### The ionisation energy of films with (010) faces: selection of a crystal with the wanted value

From 13 films with (010) faces, a crystal with an ionisation energy of 5.157 eV, within 0.040 eV, is to be found. Candidates are calculated singly with PBE in VASP.

Earlier calculations give the following values of band gap for the candidates.

```
candidate         crystal structure    film  band gap (eV)
Ge2TeS(010)                      Cm   8.1 Å            0.9
In4As2PN(010)                    Cm   6.2 Å            0.6
AlInCu2O4(010)                 C2/m   6.2 Å            0.4
Ga3As2P(010)                   Imm2  12.0 Å            1.0
MgSiN2(010)                  Pna2_1   6.5 Å            2.6
MgZnO2(010)                    C2/m   7.6 Å            0.8
In3SbAsP(010)                  Imm2   8.9 Å            0.6
Al4GaSb4As(010)                  Cm   4.3 Å            1.5
Na2S(010)                      Pnma   6.5 Å            1.8
AlGa3Bi2As2(010)                 Cm   8.6 Å            0.7
Al2SbP(010)                      Cm   4.1 Å            1.7
Sb4Te5Se(010)                  C2/m   4.2 Å            1.4
SiGeO4(010)                  P2_1/c  10.9 Å            2.7
```

The choice is guided by a trend seen in earlier results for films with (010) faces: the band gap and the ionisation energy mostly rise together.

The search starts with AlGa3Bi2As2(010), for which 4.533 eV is obtained.

The result is too low. Ga3As2P(010), whose band gap is larger at 1.0 eV, follows and gives 4.985 eV.

This is too low, so a crystal with a larger band gap is taken next: Sb4Te5Se(010), with 1.4 eV. It gives 4.959 eV.

The value for Sb4Te5Se(010) departs from the target despite the rule of thumb, indicating that the band gap is not decisive by itself. The search proceeds. Since the value is too low, Al2SbP(010) is calculated next for its larger band gap of 1.7 eV. The result is 5.461 eV.

The linear estimate based on the last two results is a band gap of 1.5 eV. Al4GaSb4As(010), with 1.5 eV, is the closest candidate left, and 5.162 eV is obtained.

The search among the crystals ends here, since this one fulfils the condition.